# Adjusting biaxial strain in the (0001) plane to reach a target mean nearest-neighbour distance for VBO3 (R-3c)

The task is to find the biaxial strain in the (0001) plane at which VBO3 (R-3c) has a mean nearest-neighbour distance of 1.519 Å, to within 0.001 Å. I use PBEsol in SIESTA for the runs. Only the following settings can be used for a run: -1, -0.5, 0, +0.5 and +1 %.

I start at 0 %, which gives 1.514 Å.

At this point the result was too low. It is known that stretching a crystal usually moves its atoms apart, so the next run used +1 % and gave 1.519 Å.

That is within the tolerance, so the search stops here.